At which pressure does the density of Te (P3_221) come to 6.94 g/cm³, within a tolerance of 0.01 g/cm³? Calculations with PBE+D3(BJ), carried out in GPAW 26.7.0, are used to answer this. Runs were possible at 0, 0.5, 1 and 1.5 GPa only, and the discussion below is confined to these settings.

As a starting point, the calculation at 0.5 GPa gives 6.77 g/cm³. At 1 GPa, the calculation gives 6.86 g/cm³. This setting was selected because the preceding value was too low and because pressure raises the density. Linear estimation from the two latest runs suggests a setting of about 1.44 GPa. The nearest available choice, 1.5 GPa, is calculated next and yields 6.94 g/cm³. With this result, the target of 6.94 g/cm³ is met within the tolerance, and the search concludes after three runs.